## Searching point defects in crystals that contain indium for a crystal with a target substitution energy

The task was to identify, among 11 point defects in crystals that contain indium, a crystal with a substitution energy of 3.830 eV ± 0.200 eV. I calculated candidates one by one using MACE-MPA-0 in MACE 0.3.16. I start from the change in volume per atom of the candidates, which earlier calculations have already determined. The values are listed below.

| candidate | crystal structure | defect | change in volume (%) |
|---|---|---|---|
| Nb2InC | P6_3/mmc | Al-doped, cell of 32 atoms | -1.1 |
| SrIn2P2 | P6_3/mmc | La-doped, cell of 30 atoms | -0.4 |
| ScInO3 | R32 | Hg-doped, cell of 40 atoms | 1.3 |
| AlInSbAs | R3m | Ge-doped, cell of 28 atoms | 0.3 |
| Ga3InP4 | Amm2 | Ge-doped, cell of 32 atoms | 0.7 |
| GaIn3As2P2 | P-4m2 | Sn-doped, cell of 32 atoms | 1.4 |
| AlGaInSb3 | Pmm2 | Se-doped, cell of 24 atoms | -1.6 |
| In2CO | P3m1 | H-doped, cell of 36 atoms | 0.4 |
| Sc2InN3 | Immm | S-doped, cell of 30 atoms | 3.5 |
| Ga3InO6 | R3 | Sc-doped, cell of 40 atoms | -0.6 |
| InAgSe2 | R-3m | Pb-doped, cell of 28 atoms | 1.3 |

For point defects in crystals that contain indium, earlier results show that a larger change in volume per atom mostly goes with a higher substitution energy, and I choose the next candidate on that basis. Starting candidate: La-doped SrIn2P2, result -0.397 eV. Since the value falls short of the target, I took Hg-doped ScInO3, whose change in volume per atom is larger at 1.3 %. The result was 3.867 eV. This is the crystal the search was meant to find, and no further candidates need checking.